The task is to tune the biaxial strain in the (100) plane for Fe3Ni3Si2 (Pmmm) until its mean nearest-neighbour distance is 2.4807 Å, give or take 0.0002 Å. Each run is a MACE-MPA-0 calculation in MACE. Only -2, -1, 0, +1 and +2 % can be used as settings.

The search begins at 0 %, where the value is 2.4739 Å. The value is too low. We do not yet know the direction, so we try −1 %. This gives 2.4801 Å.

The last step went the right way, but not far enough. So we go further, to −2 %. This gives 2.4806 Å. The tolerance is met, and no further run is needed.